**Screening crystals that contain oxygen for a target shear modulus**

Which of 9 crystals that contain oxygen has a shear modulus of 76.5 GPa, within 3.0 GPa? Calculations with LAK in VASP 6.6.1 are run for one candidate at a time. For each candidate, earlier calculations provide the volume per atom. They are summarised below.

```
candidate         structure  volume per atom (Å³)
HfSi2GeO8              Immm                 9.485
ZnO               rock salt                10.112
CsAlO2                Fd-3m                16.976
SrHfO3     cubic perovskite                14.065
ZrSnO3     cubic perovskite                14.708
SrSnO3     cubic perovskite                13.582
KNbO3                   R3m                13.384
TiSiO4                F-43m                20.698
CaSnO3     cubic perovskite                13.109
```

Earlier work on crystals that contain oxygen links the volume per atom to the shear modulus inversely. Where the volume per atom is larger, the shear modulus mostly falls. This guides the selection.

1. First, CsAlO2 is examined. Its shear modulus is 55.5 GPa.
2. This result is too low. A crystal with a smaller volume per atom is taken next. This is ZrSnO3, with a volume per atom of 14.708 Å³, and it gives 77.3 GPa.

This crystal is therefore the one sought, and the search ends.